The target is a maximum zone-centre phonon frequency without LO shift of 286.69 cm⁻¹, within 20.00 cm⁻¹. The candidates are 14 crystals that contain cadmium. One candidate at a time is calculated with SevenNet-l3i5 in SevenNet 0.13.0.

Earlier calculations provide the volume per atom for all candidates. The table gives them.

```
candidate           volume per atom (Å³)
CdGeN2 (P3m1)                      14.00
CdHgS2 (P3m1)                      26.70
CdO (rock salt)                    13.71
NaEuCd2 (P4/mmm)                   30.02
Cd2SnO4 (Pbam)                     13.31
Mg3Cd3Cu2O8 (Pmm2)                 11.31
SrCdTeO (Cmcm)                     24.62
Cd3CS (Pmmm)                       21.29
CdHg4Te5 (I-4m2)                   36.85
MnCdS2 (Pmn2_1)                    24.15
Cd4CCl4 (I4/mmm)                   20.42
Mg3Cd3SeS5 (P3m1)                  25.29
Cd2GeSnO6 (R3)                     11.89
NbGaCd2O6 (P4/mmm)                 12.50
```

For crystals that contain cadmium, the volume per atom and the maximum zone-centre phonon frequency without LO shift tend to move in opposite directions. A larger volume per atom usually means a lower maximum zone-centre phonon frequency without LO shift. The search uses this pattern. First, Cd2GeSnO6 is calculated. It gives 667.89 cm⁻¹. The value is too high. The search moves to a larger volume per atom. For Mg3Cd3SeS5, with 25.29 Å³, the result is 349.55 cm⁻¹. The linear estimate from the last two results is a volume per atom of roughly 27.94 Å³. CdHgS2, with 26.70 Å³, is the closest of those left, and its result is 271.30 cm⁻¹. With this result the search is complete after three runs. This crystal is the answer.